### Which number of layers gives MoS2 (R3m) the wanted minimum direct gap

The target is a minimum direct gap of 1.43 eV for MoS2 (R3m), with a tolerance of 0.02 eV. The setting varied is number of layers. Each run is a PBE+D3(BJ) calculation in GPAW 26.7.0. Only 1, 2, 3 and 5 layers can be used as settings.

At 3 layers, the first result is 1.60 eV. The value lies above the target. A second point is needed. At 5 layers, the result is 1.44 eV. This lies close enough to the target of 1.43 eV. The search stops after two runs.